In this section I try to find which of 11 crystals of space group C2/m has a minimum direct gap of 3.606 eV to within 0.100 eV, calculating the minimum direct gap of one candidate after another with optB86b-vdW in VASP. Before these calculations, the structures of the crystals had been relaxed with a different method, r2SCAN.

The mean atomic mass of every candidate is already known and is listed in the table below.

| candidate | mean atomic mass (u) |
|---|---|
| Na2TaO3 | 45.8 |
| Ga2O3 | 37.5 |
| Ca2Nb2O7 | 34.4 |
| Sr2Nb2O7 | 43.0 |
| Ge4Te3Se | 94.0 |
| Ba2Nb2O7 | 52.0 |
| Pb4Te3Se | 161.3 |
| MgSn2Pb3Te6 | 137.4 |
| AlIn2Cu3O6 | 45.3 |
| GaIn2Cu3O6 | 48.8 |
| Mg2Nb2O7 | 31.5 |

Since earlier results for crystals of space group C2/m show that a higher mean atomic mass generally comes with a smaller minimum direct gap, this was used as a guide in the search.

The first candidate is Na2TaO3, whose minimum direct gap comes out as 0.922 eV. Since the result is too low, I chose a crystal with a lower mean atomic mass next, namely Mg2Nb2O7 (31.5 u), and it gives 3.564 eV. That is within the tolerance, which identifies this crystal as the one being searched for.